Question: at which pressure does the minimum direct gap of MgAl2SnO6 (R32) reach 1.70 eV, within 0.01 eV? Calculations with PBEsol in the unnamed code are used to find out. We can set up runs at 0, 4, 8 and 12 GPa and at no other setting.

Beginning with 12 GPa, the value comes out at 1.75 eV. First run used the outermost setting, and the value was too high. That leaves settings on one side only. Next: 8 GPa, which gives 1.71 eV. Target reached, and the search ends after two runs.